Calculations with r2SCAN in the unnamed code, one candidate at a time, look for an isotopically pure lattice thermal conductivity at 300 K of 11 W/(m K) within 2 W/(m K) among 13 crystals that contain germanium.

Candidates and their known mean atomic mass:

```
candidate         mean atomic mass (u)
Si3Ge5 (R3m)                        56
HfGeO4 (I4_1/a)                     53
Cu2GeSe3 (Imm2)                     73
Si3GeO8 (C2/m)                      24
Hf3GeO8 (Pmmm)                      61
Si3GeO8 (Cmmm)                      24
Ge3SnO8 (Pmmm)                      39
GeSnO4 (I4_1md)                     43
Cu2GeS3 (Imm2)                      49
SiGeSn2O8 (Cmmm)                    39
GeSn3O8 (Pmmm)                      46
GeSn3O8 (Cmmm)                      46
ZnCu2GeSe4 (I-4)                    73
```

For crystals that contain germanium, earlier results link a higher mean atomic mass mostly to a lower isotopically pure lattice thermal conductivity at 300 K. The choice of candidates follows this.

1. Candidate 1 is GeSn3O8 (Cmmm), with an isotopically pure lattice thermal conductivity at 300 K of 30 W/(m K).
2. The result is too high, which points to a higher mean atomic mass. The next candidate is therefore Hf3GeO8, with a mean atomic mass of 61 u, and it gives 11 W/(m K).

Close enough to 11 W/(m K), so this is the crystal sought.